Here the aim is to adjust the strain along [010] under uniaxial stress until the volume per atom of ZrGeO4 (P2_1/m) comes within 0.02 Å³ of 12.06 Å³. Each run is a calculation with SevenNet-l3i5 in SevenNet. It should be kept in mind that runs are possible at -2, -1, 0, +1 and +2 % and at no other settings.

The first run, at 0 %, gives 11.98 Å³. The current value is too low. From physics we expect the following: stretching a crystal usually gives it more volume. Following this, we continue with +1 % and obtain 12.07 Å³. This is within the tolerance of the target, so the search ends here after two runs.